The task is to find, among 13 films that contain aluminium, a crystal with an ionisation energy of 3.990 eV, give or take 0.090 eV. Calculations with HSE06, carried out in VASP, are made for one candidate after another. Before these calculations, the crystal structures had been relaxed with a different method, namely PBEsol.

From earlier calculations, we know the band gap of each candidate. The values are collected in the table below.

```
candidate           crystal structure                    film  band gap (eV)
NaAlO2(11-20)                    R-3m                   8.6 Å           4.52
AlAgSeS(010)                       Cc                   8.2 Å           2.84
Al6As5P(010)                       Cm                  18.0 Å           1.61
ScAl2InO6(010)                 P2_1/c                   5.1 Å           3.71
Al5As4P(100)                    I-4m2                   8.0 Å           1.83
Al3InO6(0001)                       –  9 Å, In at the surface           3.45
Y2Al5In3N10(11-20)                  –   8 Å, Y at the surface           2.41
YScAlN3(11-20)                   P3m1                   6.4 Å           2.23
Al3AsP2(11-20)                   P3m1                   3.9 Å           2.89
Al2SbP(11-20)                     R3m                  10.3 Å           0.95
AlIn2Sb2P(010)                     Cm                   8.8 Å           1.63
Al3In2P5(11-20)                   R3m                   4.0 Å           2.76
AlAs(110)                 zinc blende                   8.0 Å           1.81
```

Since earlier results for films that contain aluminium show that a larger band gap mostly goes with a higher ionisation energy, the band gap of each candidate serves as a guide in choosing which one to try.

Our first calculation is for Y2Al5In3N10(11-20), and it returns an ionisation energy of 4.251 eV. Being above the target, the result points toward a smaller band gap, so we calculate YScAlN3(11-20) (2.23 eV) and find 3.959 eV. This is within the tolerance around the target of 3.990 eV, so the crystal sought has been found.